At which strain along [0001] under uniaxial stress does SiC (R3m) have a minimum direct gap of 3.505 eV, within 0.005 eV? To find out, we run r2SCAN calculations in the unnamed code at several settings. The geometries were taken from an earlier relaxation with PBEsol, a method different from the one used here. Here the available settings are 0, +1.5, +3 and +4.5 %, and results exist for no others.

A first calculation at +3 % yields 3.556 eV. Since the result is too high and a single point gives no direction, a second run at +1.5 % is needed. It yields 3.591 eV. A straight line through the last two runs reaches the target at about +5.2 %. The nearest available setting is +4.5 %, which gives 3.508 eV. Since this lies within the tolerance of the target value, we stop here, having made three runs in total.